Goal: the biaxial strain in the (0001) plane at which CrNi3 (R-3m) has a mean nearest-neighbour distance of 2.4862 Å, within 0.0030 Å. Calculations with MEAM in LAMMPS. The settings are limited to -3.6, -2.4, -1.2 and 0 %.

Beginning at 0 %: 2.4945 Å.

Stretching a crystal usually moves its atoms apart. With the value too high, this points to -2.4 %, which gives 2.4575 Å.

Target between -2.4 % and 0 %, so a run at -1.2 %: 2.4877 Å.

This lies within tolerance. No further runs are needed.

An interpolation between runs puts exactly 2.4862 Å at about -1.26 %.